## Solving for the thickness of a film with (11-20) faces at which CaMgSi (P-6m2) reaches a target work function

At which thickness of a film with (11-20) faces does the work function of CaMgSi (P-6m2) come to 3.21 eV, within 0.04 eV? We answer this with vdW-DF-C09 calculations in SIESTA. The structures used here come from a relaxation with PBEsol. The search is limited to the settings 4.6, 6.9, 9.1 and 11.4 Å.

The first run is at 9.1 Å. It gives 3.31 eV. Too high. A single run cannot show the direction. The next run is at 11.4 Å. It yields 3.34 eV.

This moved away from the target. We turn around and try 4.6 Å. The value is 2.54 eV. Between 4.6 Å and 9.1 Å, the value passes the target. So we run at 6.9 Å. This gives 3.22 eV. That lies within the tolerance. The search took four runs.